### Setting the lattice parameter c of TaPtS4 (P2/m) by varying the pressure

The aim here is to find the pressure at which the lattice parameter c of TaPtS4 (P2/m) comes to 5.972 Å, within 0.001 Å. Each step is an r2SCAN+D3(BJ) calculation run in VASP. Since calculations could be done at 0, 0.5, 1 and 1.5 GPa only, the question must be answered among these values.

At 0 GPa, the starting point, the result is 5.999 Å. With the value too high, the relevant fact is that pressure usually shortens the lattice parameters. Accordingly the next run uses 0.5 GPa, giving 5.990 Å. Fitting a straight line to the last two runs puts the target at about 1.50 GPa. We take 1.5 GPa, as close as we can get, and find 5.972 Å. The result is therefore acceptable and no further runs are needed.